The question is which of 9 crystals with the spinel structure has a minimum direct gap of 4.280 eV, within 0.200 eV. It is answered by calculating the minimum direct gap of the candidates one by one, with GLLB-SC in GPAW. The crystal structures used here had been relaxed beforehand with a different method, PBE. Each candidate has a known mean atomic mass, and these values are listed in the following table.

```
candidate  mean atomic mass (u)
In2CdO4                    58.0
ZnAl2O4                    26.2
CaBi2O4                    74.6
ZnIn2O4                    51.3
Al2CdS4                    42.1
Na2WO4                     42.0
Al2HgS4                    54.7
Mg2SnO4                    33.0
ZnAl2S4                    35.4
```

From earlier results it is known that, for crystals with the spinel structure, the minimum direct gap is mostly smaller when the mean atomic mass is higher. This rule, which is limited to crystals with the spinel structure, is followed here.

First, Al2HgS4 is calculated, and a value of 2.299 eV is found. A lower mean atomic mass should bring the value up, so ZnAl2S4 is chosen, with 35.4 u. Its result is 3.974 eV. If a straight line is drawn through the last two results, the target is expected at a mean atomic mass of about 31.9 u. The closest candidate left is Mg2SnO4 (33.0 u), for which 4.262 eV is obtained. The target, 4.280 eV, is met within the tolerance, so the search ends with this crystal after three runs.